The question is which of 13 crystals that contain oxygen has a band gap of 4.9 eV, within 0.2 eV. The band gap is calculated with LDA in VASP, one candidate at a time.

Already known for all of them, the mean atomic mass is shown in the following table.

```
candidate	structure	mean atomic mass (u)
BaTiO3	R3m	46.64
TiO2	rutile	26.62
SiO2	C2/c	20.03
La2O3	P-3m1	65.16
Rb2O3	I-43d	43.79
In2O	P-3m1	81.88
BaTiO3	cubic perovskite	46.64
SrTeO	I4mm	77.07
SiO2	P4_2/mnm	20.03
MgO	P4mm	20.15
H6C2SO	P2_1/c	7.81
Ba2IrO6F	Fm-3m	58.19
H4CN2O	P1	7.51
```

Earlier results for crystals that contain oxygen point to a tendency for the band gap to be smaller when the mean atomic mass is higher, and the search makes use of this. The first candidate is SiO2 (C2/c), with a calculated band gap of 5.5 eV. The value is too high, which points to a higher mean atomic mass. The next choice, MgO at 20.15 u, yields 5.0 eV. The result lies within the allowed deviation from the target, and this crystal ends the search.